Calculations with r2SCAN in VASP 6.6.1 are used to find out which strain along [010] under uniaxial stress brings the density of BaSrHfSnO6 (Pmmm) to 7.30 g/cm³, to within 0.01 g/cm³. It should be kept in mind that runs are possible only at -1.6, -0.8, 0, +0.8 and +1.6 %.

The search starts at 0 %, where the result is 7.36 g/cm³.

The current result is too high. From physics it is known that stretching a crystal usually lowers its density. Following this, the next run used +1.6 % and gave 7.30 g/cm³.

This meets the target: at +1.6 %, the value is 7.30 g/cm³, after two runs in total.